# Search over the biaxial strain in the (001) plane for a desired density of TiSi (Pnma)

We want to find the biaxial strain in the (001) plane at which TiSi (Pnma) has a density of 4.314 g/cm³, allowing a tolerance of 0.005 g/cm³. The calculations use PBEsol in the unnamed plane-wave code. The calculations are restricted to the following settings: -0.5, 0, +0.5 and +1 %.

We begin at -0.5 %, which yields 4.382 g/cm³. Because stretching a crystal usually lowers its density, a result that is too high tells us which side of the range to try next. We therefore choose 0 % and obtain 4.349 g/cm³.

From a straight line through the latest two values, the target falls at roughly +0.53 %. Running the nearest setting, +0.5 %, gives 4.316 g/cm³. This is within the tolerance, and the search ends with three runs in total.